This search seeks the pressure at which the lattice parameter b of HfTi2Pb3O9 (Cmmm) equals 16.902 Å within 0.010 Å, computed with r2SCAN in VASP. The accessible settings are restricted to 0, 2, 4, 6 and 8 GPa.

The run at 0 GPa returns 16.960 Å. The result so far is too high. Given that pressure usually shortens the lattice parameters, 4 GPa is run next and yields 16.835 Å. The last two results, joined by a straight line, meet the target near 1.9 GPa. At 2 GPa, the closest available setting, the value is 16.895 Å. This is within tolerance, and the search ends.